### Crystals that contain boron: screening by effective electron mass

The aim is to identify, among 14 crystals that contain boron, a crystal with an effective electron mass within 0.01 mₑ of 0.46 mₑ. The effective electron mass is obtained with PBE+D3 in CP2K for a single candidate at a time. For each of the candidates, the minimum direct gap is already known from previous calculations and is shown below.

\begin{tabular}{lr}
\hline
candidate & minimum direct gap (eV) \\
\hline
Cd4B3SbO10 (Cm) & 2.67 \\
B2PN (P-4m2) & 0.53 \\
AlB3N4 (R3m) & 4.07 \\
B3SbAsP (P3m1) & 1.47 \\
BAs (zinc blende) & 3.31 \\
BSb (zinc blende) & 2.84 \\
GaBSbAs (R3m) & 0.78 \\
AlB5As6 (P-62m) & 0.53 \\
AlGaBP3 (P3m1) & 1.04 \\
Ba3CaMg2B3O9F3 (R3) & 4.10 \\
AlBSbAs (R3m) & 1.24 \\
Al2B2AsN3 (Pmm2) & 1.15 \\
AlBN2 (R3m) & 4.01 \\
Al5B2As5P2 (R3m) & 0.46 \\
\hline
\end{tabular}

Within crystals that contain boron, earlier calculations show that a larger effective electron mass mostly accompanies a larger minimum direct gap. Candidates are chosen with this in mind.

Al2B2AsN3 is calculated first and gives 0.38 mₑ. A larger minimum direct gap is called for, as the last value was too low. For B3SbAsP, with a minimum direct gap of 1.47 eV, the calculation gives 0.32 mₑ. This runs counter to the guiding tendency: B3SbAsP is further from the target than before. The minimum direct gap accounts for the result only in part, and the search continues. A larger minimum direct gap is called for, as the last value was too low. For BSb, with a minimum direct gap of 2.84 eV, the calculation gives 0.33 mₑ. Being too low, this result points to a crystal with a larger minimum direct gap. The choice falls on AlBN2 (4.01 eV), which yields 0.42 mₑ. Since the value is too low, Ba3CaMg2B3O9F3 is calculated next, its minimum direct gap (4.10 eV) being larger. The result is 0.50 mₑ. Being too high, this result points to a crystal with a smaller minimum direct gap. The choice falls on AlB3N4 (4.07 eV), which yields 0.46 mₑ. Since this result is within the tolerance, the crystal in question is the one looked for.